## Crystals that contain molybdenum: search by formation energy

Which of 12 crystals that contain molybdenum has a formation energy of −0.361 eV/atom, within 0.040 eV/atom? We calculate the formation energy one candidate at a time with rev-vdW-DF2 in Quantum ESPRESSO.

We start from the mean nearest-neighbour distance of each candidate, which earlier calculations provide. These values appear in the table below.

```
candidate         mean nearest-neighbour distance (Å)
WMo3S8 (Imm2)                                   2.411
Mo4SeS (P-3m1)                                  2.533
Mo2TeSeS2 (P3m1)                                2.495
WMo3Te7S (Pm)                                   2.696
ReW2MoS8 (Pmm2)                                 2.405
Mo2SeS3 (P3m1)                                  2.433
MoSnTe4 (P-6m2)                                 2.920
Mo2Te3Se (P-3m1)                                2.677
TiMo3Se8 (P-6m2)                                2.538
MoSe2 (R3m)                                     2.537
Mo4Te5Se3 (P3m1)                                2.644
WMoSe2S2 (P-6m2)                                2.477
```

For crystals that contain molybdenum, earlier results link a larger mean nearest-neighbour distance to a higher formation energy in most cases, and we pick candidates accordingly. We begin with MoSnTe4 and obtain a formation energy of −0.066 eV/atom. This is too high, so we move to a crystal with a smaller mean nearest-neighbour distance: WMo3Te7S, with 2.696 Å. It gives −0.219 eV/atom. From the last two points, a straight line gave about 2.488 Å for the mean nearest-neighbour distance at the target. Mo2TeSeS2, with 2.495 Å, was nearest among those left and gave −0.695 eV/atom. A straight line through the last two results puts the target at a mean nearest-neighbour distance of about 2.636 Å. Of the crystals left, Mo4Te5Se3 comes nearest, with 2.644 Å. It gives −0.369 eV/atom. That makes this crystal the one we want, and we stop here.